## A search of crystals of space group Pbcn for a given band gap

The task is to find a crystal with a band gap of 1.840 eV, within 0.200 eV, among 10 crystals of space group Pbcn. The band gap of each candidate is computed separately with LAK in VASP. Before the calculations, each structure was relaxed using PBEsol. The mean atomic mass is already known for each candidate:

```
candidate	mean atomic mass (u)
Al2O3	20.4
Mo2C	68.0
W2C	126.6
TaAlO4	45.3
Y2O3	45.2
Ir2Se3	124.3
TiO2	26.6
La2O3	65.2
Ga2O3	37.5
In2O3	55.5
```

The choice is guided by a trend seen in earlier results for crystals of space group Pbcn: a higher mean atomic mass mostly comes with a smaller band gap.

The first candidate is TiO2. Its band gap comes out as 3.238 eV. The value exceeds the target, so the choice moves to a higher mean atomic mass. TaAlO4 (45.3 u) gives 4.099 eV. This departs from the rule of thumb, since the result for TaAlO4 moved away from the target. The mean atomic mass is not all that counts. The search continues. To bring the value down toward the target, we take Mo2C, with a higher mean atomic mass of 68.0 u. Its result is 0.000 eV. The line through the two most recent results reaches the target near a mean atomic mass of 57.8 u. We take In2O3 (55.5 u) and obtain 1.881 eV. This is the required crystal. The search took four runs.